## Finding a target ionisation energy among films with (11-20) faces

We are looking among 10 films with (11-20) faces for one with an ionisation energy of 4.77 eV, give or take 0.10 eV. Candidates are calculated one by one with PBEsol in GPAW 26.7.0.

For each candidate, the mean nearest-neighbour distance from earlier calculations is listed below.

```json
[
  {"candidate": "NaYSO(11-20)", "crystal structure": "P3m1", "film": "8.5 Å", "mean nearest-neighbour distance (Å)": 2.1837},
  {"candidate": "CaLiGaAs2(11-20)", "crystal structure": "P3m1", "film": "6.2 Å", "mean nearest-neighbour distance (Å)": 2.5480},
  {"candidate": "BaNa2S2(11-20)", "crystal structure": "P-3m1", "film": "13.6 Å", "mean nearest-neighbour distance (Å)": 2.8207},
  {"candidate": "BiP(11-20)", "crystal structure": "R3m", "film": "12.2 Å", "mean nearest-neighbour distance (Å)": 2.6778},
  {"candidate": "WSiC2(11-20)", "crystal structure": "R3m", "film": "6.2 Å", "mean nearest-neighbour distance (Å)": 1.8793},
  {"candidate": "Cs2SnF6(11-20)", "crystal structure": "P-3m1", "film": "12.6 Å", "mean nearest-neighbour distance (Å)": 2.1985},
  {"candidate": "CdZnS2(11-20)", "crystal structure": "R3m", "film": "3.9 Å", "mean nearest-neighbour distance (Å)": 2.2953},
  {"candidate": "AlCoO3(11-20)", "crystal structure": "R-3", "film": "4.8 Å", "mean nearest-neighbour distance (Å)": 1.8147},
  {"candidate": "Ca2BrN(11-20)", "crystal structure": "R-3m", "film": "3.7 Å", "mean nearest-neighbour distance (Å)": 2.3849},
  {"candidate": "K4HgP2(11-20)", "crystal structure": "R-3m", "film": "11.2 Å", "mean nearest-neighbour distance (Å)": 2.8275}
]
```

Earlier results for films with (11-20) faces show that a larger mean nearest-neighbour distance mostly goes with a lower ionisation energy. We use that to guide the choice.

Starting with BaNa2S2(11-20), we get an ionisation energy of 4.43 eV. Since the value is too low, we try BiP(11-20), which has a smaller mean nearest-neighbour distance of 2.6778 Å. Result: 4.49 eV. That is too low, so we move to a crystal with a smaller mean nearest-neighbour distance: Ca2BrN(11-20), at 2.3849 Å. It gives 2.95 eV. Ca2BrN(11-20) moved us further from the target, contrary to the rule of thumb. So mean nearest-neighbour distance alone does not decide it, and we continue. We fell short, so the next pick has a smaller mean nearest-neighbour distance. That is WSiC2(11-20), with 1.8793 Å, giving 4.79 eV. The search is done, since this crystal is the match. Total: four runs.